At what biaxial strain in the (10-10) plane does KLuS2 (R-3m) reach a static permittivity of 12.1, to within 0.1? Calculations with PBEsol in the unnamed plane-wave code can settle this. For this one, runs can be done at -3, -1.5, 0, +1.5 and +3 % and nowhere in between.

At +1.5 % the result is 12.5.

Too high, but a single run doesn't show the trend. A second run at -1.5 % gives 11.8.

Drawing a straight line through the last two points puts the target near -0.2 %. The closest setting I can use is 0 %, and it gives 12.1.

The result is within the tolerance around the target, which ends the search after three runs.